**Selecting one of the antimony-doped crystals by its change in volume per atom**

Which of the 10 antimony-doped crystals has a change in volume per atom within 0.100 % of -0.434 %? I calculated the candidates in turn with LDA, using VASP. Listed here is the distance to the site's neighbours of each candidate, as obtained in earlier calculations.

| candidate | crystal structure | defect | mean distance to neighbours (Å) |
|---|---|---|---|
| GeFe2O4 | spinel | Sb-doped, cell of 28 atoms | 2.0276 |
| MnNiP | P-62m | Sb-doped, cell of 27 atoms | 2.4255 |
| TaPbS2 | P6_3/mmc | Sb-doped, cell of 32 atoms | 2.8152 |
| V3Bi3N8 | Pm | Sb-doped, cell of 28 atoms | 2.0996 |
| SrLi2GeS4 | I-42m | Sb-doped, +0.8% biaxial strain in the (001) plane, cell of 32 atoms | 2.4543 |
| ZrSnO4 | Cmmm | Sb-doped, cell of 24 atoms | 2.0829 |
| SiGe3Sn2 | P3m1 | Sb-doped, cell of 24 atoms | 2.6507 |
| ZnTe | zinc blende | Sb-doped, cell of 32 atoms | 2.5382 |
| VO2 | P4_2/mnm | Sb-doped, cell of 24 atoms | 1.9929 |
| NbSiC2 | P6_3mc | Sb-doped, cell of 32 atoms | 2.1213 |

The choice of the next candidate is guided by earlier results for antimony-doped crystals, in which a larger distance to the site's neighbours mostly coincided with a smaller change in volume per atom.

The calculation for Sb-doped NbSiC2, the first candidate, gives 0.950 %. That is too high, so the next candidate should have a larger distance to the site's neighbours: Sb-doped MnNiP, at 2.4255 Å. It gave 4.266 %. Contrary to the expected trend, Sb-doped MnNiP took the result further from the target. The distance to the site's neighbours alone does not decide the outcome. Since the result is above the target, I chose a crystal with a larger distance to the site's neighbours, namely Sb-doped TaPbS2 (2.8152 Å), which gave -0.375 %. This is close enough: Sb-doped TaPbS2 gives -0.375 %, so no further candidates were calculated.